It is to be determined at which strain along [11-20] under uniaxial stress the band gap of SiGe (R-3m) is 0.765 eV, with a tolerance of 0.020 eV. HSE06@PBE calculations in GPAW 26.7.0 are used for this. Relaxation of the crystal structures was carried out earlier with PBEsol. Calculations can be carried out only at the following settings: 0, +1, +2 and +3 %.

A first run was made at 0 %, giving 0.948 eV.

Since the first run, at an extreme setting, gave a value that was too high, the settings on one side only are left. The next run is made with +2 %, giving 0.752 eV.

At +2 %, a value of 0.752 eV was found, which meets the target of 0.765 eV. The search took two runs.